The question is which of 8 crystals that contain gallium has a Young's modulus of 122 GPa, within 2 GPa. The Young's modulus is calculated with PET-MAD-S 1.6 in UPET, one candidate at a time.

From earlier calculations we already know the formation energy of each candidate:

| candidate | structure | formation energy (eV/atom) |
|---|---|---|
| Al3Ga2InSb4P2 | C2 | -0.3157 |
| Al2Ga2SbAs3 | Pmm2 | -0.4364 |
| Ga4SbAs2P | R3m | -0.3726 |
| Al3Ga4Sb3As4 | R3m | -0.3689 |
| GaIn2AsP2 | Cm | -0.3970 |
| Ga3In2P5 | R3m | -0.4266 |
| Sc3GaN4 | Pmmm | -1.6904 |
| Ga3In2BSb6 | P3m1 | -0.0191 |

For crystals that contain gallium, previous results suggest that the formation energy and the Young's modulus tend to move in opposite directions. So a candidate with a higher formation energy is likely to have a lower Young's modulus. Starting with Al3Ga2InSb4P2, the result is 80 GPa. We are below the target, so I chose Al2Ga2SbAs3, which has a lower formation energy (-0.4364 eV/atom). The calculation gives 92 GPa. That is too low, so the next candidate should have a lower formation energy: Sc3GaN4, with -1.6904 eV/atom. It gives 353 GPa. Here is where things stand after three runs: no match. The rule we searched by, together with what the runs gave, puts the formation energy of the wanted crystal somewhere from -1.6904 eV/atom to -0.4364 eV/atom. None of the remaining untried candidates sits in that range. Of everything computed, Al2Ga2SbAs3 came nearest, with 92 GPa.